It is to be determined which of 12 crystals that contain boron reaches a volume per atom of 8.76 Å³, with a tolerance of 0.40 Å³. The calculations are run one candidate at a time in CP2K 2026.2, with optB88-vdW.

For each candidate, the mean atomic mass is known beforehand. These values are listed here.

```
candidate,structure,mean atomic mass (u)
GaBSbN,R3m,54
AlBSbN,Cm,43
BAs,P6_3/mmc,43
AlB4N5,R3m,14
B2PN,P-6m2,17
BN,P-6m2,12
CuBS2,Amm2,35
B2SbN,P-6m2,39
AlBAs2,P-4m2,47
BSb,P6_3/mmc,66
B2AsN,P-6m2,28
NbB2,P6/mmm,38
```

Previous calculations on crystals that contain boron mostly show a larger volume per atom for those with a higher mean atomic mass. The search was guided accordingly. GaBSbN is calculated first, and its volume per atom comes out as 14.89 Å³. Too high a value is found, so the search moves to a lower mean atomic mass. For CuBS2, with 35 u, 16.17 Å³ is obtained. The result for CuBS2 moved away from the target, against the rule of thumb, so the mean atomic mass is not all that counts. The search is continued. Since the value is too high, a lower mean atomic mass is looked for. BN (12 u) is chosen and gives 8.96 Å³. The search is complete at this point. The crystal sought is this one, found after three runs.